For ZrTiSn2S8 (single layer), the biaxial strain in its plane was sought at which the mean nearest-neighbour distance equalled 2.530 Å to within 0.002 Å. The runs used PBE in GPAW 26.7.0. Calculations could be carried out only at -3, -1.5, 0, +1.5 and +3 %.

At 0 %, the first run gave 2.511 Å. The run left the value too low. As stretching a crystal usually moves its atoms apart, the setting was moved to +3 %, and the result was 2.535 Å.

The target lay between the results at 0 % and +3 %, so the next run was made at +1.5 %, between the two. It gave 2.523 Å. Between the neighbouring settings +1.5 % and +3 % the result crossed the target of 2.530 Å, but neither setting gave a value within the tolerance, so no setting was found. The closest was +3 % at 2.535 Å. On a straight line between the two results, the target was reached at about +2.4 %.